The question was at which share of Zn replaced by Mg the longitudinal speed of sound of LaZn (CsCl type) reached 3.555 km/s, within 0.004 km/s. It was answered with PBE calculations in the unnamed plane-wave code. Runs were available for 0, 25, 50, 75 and 100 %, and only for these.

The first run, at 100 %, gave 3.786 km/s.

The first run used a setting at one end of the range and gave a value that was too high. The search therefore moved to the only side left and tried 75 %, which gave 3.673 km/s.

Taking a straight line through the previous two runs, the target lay at about 49 %. 50 % was the nearest setting available and gave 3.596 km/s.

The straight line through the last two points crossed the target at about 37 %. At 25 %, the nearest setting, the result was 3.554 km/s.

With this the target of 3.555 km/s was met within the tolerance, and the search stopped.